Runs with PBE+D3 in SIESTA 5.4.2 are made on 9 point defects in crystals that contain zinc, one candidate at a time, to find one with a maximum gap near the Fermi level of 0.771 eV to within 0.050 eV. Values of change in volume per atom already calculated for the candidates:

\begin{tabular}{lrrr}
\hline
candidate & crystal structure & defect & change in volume (\%) \\
\hline
Mg2Zn3O5 & R3m & 6.67\% N & 0.043 \\
Cu2ZnSnS4 & I-4 & 25\% Cl & 5.016 \\
Zn2CdS3 & I-4m2 & In-doped, cell of 30 atoms & 1.673 \\
MgZn3O4 & I-42m & Al-doped, cell of 32 atoms & 0.287 \\
Zn2CdO3 & P3m1 & Ga-doped, cell of 36 atoms & -1.665 \\
ZnHgS2 & P3m1 & 4.17\% Sb & 1.386 \\
ZnTe & wurtzite & 5.56\% Ga, +1\% biaxial strain in the (0001) plane & 0.351 \\
Mg6ZnSnO8 & C2/m & 16.7\% Al & 1.290 \\
ZnO & wurtzite & 4.17\% Al & -0.047 \\
\hline
\end{tabular}

For point defects in crystals that contain zinc, earlier data show a larger maximum gap near the Fermi level mostly accompanying a larger change in volume per atom. That trend informs which candidate comes next.

1. We begin with Ga-doped Zn2CdO3. Its maximum gap near the Fermi level is calculated as 0.212 eV.
2. Since that is too low, ZnTe with 5.56% Ga is run next for its larger change in volume per atom (0.351 %). It gives 0.773 eV.

That is the one. Two runs in all.